For Ga4BiAs3 (Pmm2), find the pressure that gives a mean nearest-neighbour distance of 2.4332 Å, to within 0.0040 Å. You compute each setting with PBEsol in GPAW 26.7.0. For this task, you pick your runs from 0, 2, 4, 6 and 8 GPa and from nothing else.

The search begins at 0 GPa, which gives 2.4992 Å. The current value is too high. From physics we know that pressure usually brings the atoms closer together, so 2 GPa is the sensible next choice. It yields 2.4747 Å. The last two runs, joined by a straight line, suggest about 5.4 GPa. The closest available choice is 6 GPa, and it yields 2.4345 Å. With this result the search is complete.

The following table gathers the runs described above, in the order in which they ran.

| pressure (GPa) | mean nearest-neighbour distance (Å) |
|---|---|
| 0 | 2.4992 |
| 2 | 2.4747 |
| 6 | 2.4345 |